# The maximum zone-centre phonon frequency without LO shift of crystals of space group P4/mmm and how to select by it

We want to find, among 16 crystals of space group P4/mmm, a crystal with a maximum zone-centre phonon frequency without LO shift of 383.6 cm⁻¹, allowing 10.0 cm⁻¹ either way. The maximum zone-centre phonon frequency without LO shift is calculated one candidate after another with PBE in CP2K.

From earlier calculations we have the mean nearest-neighbour distance for each candidate. These values are shown below.

| candidate | mean nearest-neighbour distance (Å) |
|---|---|
| GaNi3Hg2 | 2.625 |
| IrRu | 2.709 |
| Sc2PBr | 2.907 |
| NiRuSi2 | 2.481 |
| NiAuSi4 | 2.425 |
| CuSn | 2.961 |
| Al2RhIr | 2.607 |
| VRuSi2 | 2.558 |
| TiTaAl2 | 2.824 |
| CaTiTeO2 | 2.345 |
| Ga2Co | 2.514 |
| Al2CoNi | 2.482 |
| TaNbN2 | 2.200 |
| CaCu2PbSe4 | 2.653 |
| TaNb | 2.766 |
| PtMo | 2.732 |

For crystals of space group P4/mmm, earlier results indicate that mean nearest-neighbour distance and maximum zone-centre phonon frequency without LO shift mostly run against each other. A larger mean nearest-neighbour distance tends to mean a smaller value of maximum zone-centre phonon frequency without LO shift, and we let this steer the search.

The first candidate is PtMo, and its maximum zone-centre phonon frequency without LO shift comes out as 184.8 cm⁻¹. This is too low, so we turn to a crystal with a smaller mean nearest-neighbour distance: CaTiTeO2, whose mean nearest-neighbour distance is 2.345 Å. It gives 362.3 cm⁻¹. Since the result is too low, we choose TaNbN2, whose mean nearest-neighbour distance of 2.200 Å is smaller. The calculation gives 479.6 cm⁻¹. We now check whether any candidate remains worth computing. The results collected so far, interpreted through the rule that guided the search, indicate that the wanted crystal has a mean nearest-neighbour distance between 2.200 Å and 2.345 Å. Among the untried candidates there is none with a mean nearest-neighbour distance in that range, so the search for 383.6 cm⁻¹ ends here after three runs. The closest value we reached was 362.3 cm⁻¹, belonging to CaTiTeO2.